### Selection of a crystal with a given band gap from films that contain mercury

Among 12 films that contain mercury, a crystal with a band gap of 1.2 eV (tolerance 0.1 eV) is sought. Each candidate is calculated separately with PBEsol in VASP. Earlier calculations give the following values of mean nearest-neighbour distance for the candidates.

| candidate | crystal structure | film | mean nearest-neighbour distance (Å) |
|---|---|---|---|
| MgHg4Te5(100) | I-4m2 | 9.2 Å | 2.7636 |
| Mg2Cd2HgS5(11-20) | R3m | 6.1 Å | 2.4347 |
| HgPbTeS(11-20) | R3m | 7.2 Å | 2.6431 |
| HgCdTe2(11-20) | P3m1 | 9.2 Å | 2.7652 |
| KHgSe(001) | C2/m | 14.5 Å | 2.9257 |
| Mg2HgSi3N6(110) | – | 10 Å, Hg at the surface | 1.7887 |
| CdHg2Te3(11-20) | P3m1 | 4.6 Å | 2.7439 |
| HgS(11-20) | wurtzite | 4.2 Å | 2.4284 |
| Mg3HgSe2S2(11-20) | P3m1 | 8.3 Å | 2.4561 |
| Ca2CdHg(110) | – | 10 Å, Cd at the surface | 3.1736 |
| LiHg(110) | CsCl type | 9.2 Å | 2.8025 |
| HgPb3Te3Se(010) | Amm2 | 18.2 Å | 2.8671 |

Earlier results for films that contain mercury show that those with a larger mean nearest-neighbour distance mostly have a smaller band gap. This guides the choice of candidates.

Starting with MgHg4Te5(100), the calculation yields a band gap of 0.8 eV. The value is too low. HgPbTeS(11-20), with its smaller mean nearest-neighbour distance of 2.6431 Å, is calculated next and yields 1.1 eV. This crystal is the one sought, and the search ends.